For Ga3PN2 (P3m1), we ask which biaxial strain in the (0001) plane gives a density of 5.32 g/cm³, with a tolerance of 0.01 g/cm³, and answer it with PBEsol runs in Quantum ESPRESSO 7.5. Runs can be performed at -3, -2, -1 and 0 %, but not at any intermediate setting.

Starting at -2 %, we obtain 5.48 g/cm³.

Given that stretching a crystal usually lowers its density, we step from a result that is too high to 0 %. There we find 5.32 g/cm³. This matches the target of 5.32 g/cm³ within the tolerance, so the search ends.